Question: at which pressure does the lattice parameter a of LuAgPF (R3m) reach 4.0840 Å, within 0.0040 Å? Calculations with PBE+D3(BJ) in VASP 6.6.1 are used to answer it. For this search, runs are limited to 0, 2, 4 and 8 GPa.

At 0 GPa, the first calculation yields 4.1040 Å. With the result too high, the search turns to the side indicated by physics: pressure usually shortens the lattice parameters. Accordingly, 4 GPa is run next and returns 4.0649 Å. Fitting a straight line to the last two results puts the target near 2.0 GPa. The run is made at 2 GPa, the nearest available setting, and gives 4.0836 Å. This meets the target of 4.0840 Å within the tolerance, and the search is complete after three runs.